Target: a volume per atom of 25.622 Å³ for Al2SbAs (R3m), within 0.030 Å³. I vary the strain along [0001] under uniaxial stress and calculate with PBEsol, using VASP. I have no settings other than -4.5, -3, -1.5 and 0 % to work with.

First run, at 0 %: 26.043 Å³.

I need to correct a value that is too high. Given that stretching a crystal usually gives it more volume, the setting to try is -3 %. It yields 25.625 Å³.

This result is within the tolerance, so no further runs are needed.